Tuning the maximum zone-centre vibration frequency of Ga2Pt (antifluorite) through the share of Ga replaced by Al

Aim: find the share of Ga replaced by Al at which Ga2Pt (antifluorite) has a maximum zone-centre vibration frequency of 173 cm⁻¹, within 6 cm⁻¹, using MACE-MPA-0 in MACE 0.3.16. We can run at 0, 12.5, 50, 75 and 100 % only.

At 12.5 %, the first run gives 240 cm⁻¹. That is too high, and one run does not show which way to go, so a second run follows at 50 %: 247 cm⁻¹. Wrong direction. Next is 0 %, on the other side, which gives 177 cm⁻¹. With this result inside the tolerance, the search is complete.